Screening of crystals that contain ruthenium for a target minimum direct gap

The question addressed is which of 10 crystals that contain ruthenium has a minimum direct gap of 0.322 eV, within 0.030 eV. The minimum direct gap is calculated one candidate at a time with PBE in GPAW 26.7.0. The structures used here had been relaxed beforehand with PBEsol. Known values of the mean atomic mass are available for every candidate, as listed here.

| candidate | structure | mean atomic mass (u) |
|---|---|---|
| RuS2 | Pnnm | 55.06 |
| Ru2Pb3 | P-4c2 | 164.75 |
| Ru3OsP8 | C2/m | 61.77 |
| Fe3RuC4 | R3 | 39.58 |
| RuP2 | Pnnm | 54.34 |
| Ru2Si3 | P-4c2 | 57.28 |
| Ru2SiGe | P2_1 | 75.71 |
| Ru2Ge3 | P-4c2 | 84.01 |
| ZrRuN2 | R-3m | 55.08 |
| RuO2 | fluorite | 44.36 |

Earlier results for crystals that contain ruthenium show that those with a higher mean atomic mass mostly have a smaller minimum direct gap. This trend is used to guide the choice of candidates.

A first calculation was made for RuO2, giving 1.085 eV.

Since the result was too high, Ru2Ge3 was chosen next for its higher mean atomic mass of 84.01 u. A value of 0.315 eV was obtained.

Since this crystal meets the target, it is taken as the result of the search, which required two runs.